Which pressure gives HfPbO3 (cubic perovskite) a lattice parameter a of 4.099 Å, within 0.006 Å? Runs with PBE in Quantum ESPRESSO 7.5 settle it. The available settings are 0, 4, 8 and 16 GPa, and no others.

We start at 0 GPa and obtain 4.163 Å. The value so far is too high. Since pressure usually shortens the lattice parameters, the next setting is 4 GPa, which gives 4.131 Å. A linear estimate based on the last two runs gives about 8.0 GPa. The closest setting available is 8 GPa, with 4.102 Å. That meets the target 4.099 Å within the tolerance. Search complete after three runs.

The following table gives every run described above, listed in the order of execution.

| pressure (GPa) | a (Å) |
|---|---|
| 0 | 4.163 |
| 4 | 4.131 |
| 8 | 4.102 |